## Adjusting biaxial strain in the (0001) plane to reach a target volume per atom in GaInS2 (R3m)

For GaInS2 (R3m), we look for the biaxial strain in the (0001) plane that gives a volume per atom of 23.22 Å³ within 0.06 Å³. The volume per atom is calculated with LDA, using SIESTA 5.4.2. The available settings are -2, -1, 0, +1 and +2 %. Values between them cannot be run.

At 0 %, the first run gives 22.67 Å³.
At this point the result is too low. It is known that stretching a crystal usually gives it more volume. Applying this, the next setting is +1 %, and the run gives 22.95 Å³.
A straight line through the last two runs reaches the target at about +2.0 %. The nearest available setting is +2 %, and it gives 23.22 Å³.
With 23.22 Å³ at +2 %, the target of 23.22 Å³ is met.